### Looking for a target mean nearest-neighbour distance among crystals of three elements

This search goes through 16 crystals of three elements to find one with a mean nearest-neighbour distance of 2.493 Å, within 0.040 Å. The mean nearest-neighbour distance is calculated for one candidate at a time, using PBE+D4 in CP2K.

Here are the candidates with their known mean atomic mass:

| candidate | mean atomic mass (u) |
|---|---|
| GaCuO2 (P6_3/mmc) | 41 |
| CaCdCl4 (P2/m) | 49 |
| Al3GaSb4 (P-43m) | 80 |
| Ga2PN (P3m1) | 46 |
| InBSb2 (P-4m2) | 92 |
| Sb2Se2O (P4/nmm) | 83 |
| BiSbSe3 (R3m) | 114 |
| GaInTe2 (R3m) | 110 |
| HgZnTe2 (R3m) | 130 |
| In2CdTe4 (I-4) | 122 |
| ZnCdTe2 (R3m) | 108 |
| Al2SbAs (Pmn2_1) | 63 |
| In2AsP (P3m1) | 84 |
| LiGaO2 (P6_3/mmc) | 27 |
| CaLiO2 (P4/mmm) | 20 |
| InAlSb2 (I-42d) | 96 |

For crystals of three elements, earlier results suggest that the mean atomic mass and the mean nearest-neighbour distance tend to rise together: a higher mean atomic mass mostly means a larger mean nearest-neighbour distance. That guides which candidate to try. The first candidate is InAlSb2, and its mean nearest-neighbour distance comes out as 2.711 Å. The result is above the target, so we move to a lower mean atomic mass and try Al3GaSb4, at 80 u. It gives 2.664 Å. Drawing a straight line through the last two points, the target should be near a mean atomic mass of 22 u. We take CaLiO2 (20 u), the nearest one left, and get 2.053 Å. From the last two results, a straight line suggests a mean atomic mass of about 63 u. Among the remaining crystals, Al2SbAs with 63 u is closest. It gives 2.509 Å. So this crystal matches within the tolerance, and the search stops here.